Here I determine the pressure at which ScTaNb2Mn2 (Imm2) reaches a lattice parameter b of 5.2594 Å, within 0.0070 Å, by calculation with PBEsol in VASP. I can only carry out calculations at 0, 5, 10 and 15 GPa and at no other setting.

My first calculation is at 0 GPa, and the result is 5.3999 Å. So far the value is too high. From physics, pressure usually shortens the lattice parameters. I therefore continue with 10 GPa, and the result is 5.3012 Å.

A linear estimate from the last two runs puts the target at about 14.2 GPa. I use the nearest setting, 15 GPa, and obtain 5.2591 Å. The result lies within the tolerance, and I end the search.

I collect all of these runs in the following table, in the order in which I made them.

```
pressure (GPa)   b (Å)
0               5.3999
10              5.3012
15              5.2591
```